The task is to find, among 8 films with (001) faces that contain sulfur, a crystal whose surface energy is 1.058 J/m² within 0.030 J/m². Each candidate is calculated in turn with MACE-MPA-0+D3(BJ), using MACE.

Table: mean nearest-neighbour distance for each candidate, taken from earlier calculations.

```
candidate	crystal structure	film	mean nearest-neighbour distance (Å)
Na2S(001)	Pnma	16.6 Å	2.7229
MgS(001)	rock salt	13.1 Å	2.5384
SnSO(001)	P2_13	8.6 Å	2.1550
SnS2(001)	Fd-3m	5.2 Å	2.4836
CdBiS2Cl(001)	Pnma	6.3 Å	2.5840
PtSnS(001)	P2_13	12.2 Å	2.4805
InS(001)	Pnnm	7.9 Å	2.5551
HfSO(001)	P2_13	5.6 Å	2.1031
```

Earlier results for films with (001) faces that contain sulfur show that those with a larger mean nearest-neighbour distance mostly have a lower surface energy. This guides the choice of the next candidate.

1. We start with SnS2(001) and obtain 0.551 J/m².
2. The result is too low. With a smaller mean nearest-neighbour distance of 2.1550 Å, SnSO(001) is next and gives 1.223 J/m².
3. The value exceeds the target. A crystal with a larger mean nearest-neighbour distance is next, PtSnS(001) with 2.4805 Å, and it gives 1.077 J/m².

This is the crystal sought. It was found after three runs.